Among 16 films that contain oxygen, we looked for an ionisation energy of 6.90 eV to within 0.10 eV, calculating one candidate at a time with PBEsol in VASP 6.6.1. The mean nearest-neighbour distance of each candidate was already known from earlier calculations and is listed below.

| candidate | crystal structure | film | mean nearest-neighbour distance (Å) |
|---|---|---|---|
| Mg3ZnO4(110) | P4/mmm | 8.5 Å | 2.10 |
| AlIn2Cu3O6(100) | C2/m | 14.1 Å | 1.87 |
| ZrO2(001) | I4_1/amd | 5.3 Å | 2.07 |
| TiGeO4(001) | P2_1/c | 9.8 Å | 1.84 |
| TaAlO4(001) | C2/m | 12.3 Å | 1.87 |
| Li2PdO2(010) | Immm | 5.7 Å | 1.93 |
| Ta2O5(010) | Cmmm | 13.0 Å | 1.93 |
| Ba2TaBiO6(010) | C2/m | 12.1 Å | 2.13 |
| Hf3Sn3S4O8(010) | – | 7 Å, S at the surface | 2.11 |
| CuScO2(11-20) | P6_3/mmc | 8.0 Å | 1.87 |
| GaPO4(100) | I-4 | 9.9 Å | 1.59 |
| GeSnO4(001) | P2_1/c | 7.6 Å | 1.87 |
| NaClO4(001) | Cmcm | 3.6 Å | 1.63 |
| ZrSiO4(110) | I4_1/amd | 9.4 Å | 1.72 |
| Zn3Te2O(10-10) | – | 11 Å, O at the surface | 2.30 |
| HfTeO(11-20) | P3m1 | 5.3 Å | 2.22 |

The choice followed earlier results for films that contain oxygen, in which a larger mean nearest-neighbour distance was mostly accompanied by a lower ionisation energy.

First calculated was HfTeO(11-20), with an ionisation energy of 5.29 eV.

Too low. The next candidate, Li2PdO2(010), had a smaller mean nearest-neighbour distance of 1.93 Å and came out at 4.15 eV.

Against the rule of thumb, Li2PdO2(010) took the result further from the target. The mean nearest-neighbour distance alone did not decide it, and we continued. Since the result was too low, we chose GaPO4(100), with a smaller mean nearest-neighbour distance (1.59 Å). Its result was 8.52 eV.

Joining the last two results by a straight line gave a mean nearest-neighbour distance of about 1.72 Å. We took ZrSiO4(110), the nearest remaining candidate at 1.72 Å, and got 7.84 eV.

Too high. The next candidate, AlIn2Cu3O6(100), had a larger mean nearest-neighbour distance of 1.87 Å and came out at 5.71 eV.

A linear estimate gave about 1.79 Å for the mean nearest-neighbour distance. The closest candidate left was TiGeO4(001), with 1.84 Å, and it came out at 6.83 eV.

So this was the crystal in question, found after six runs.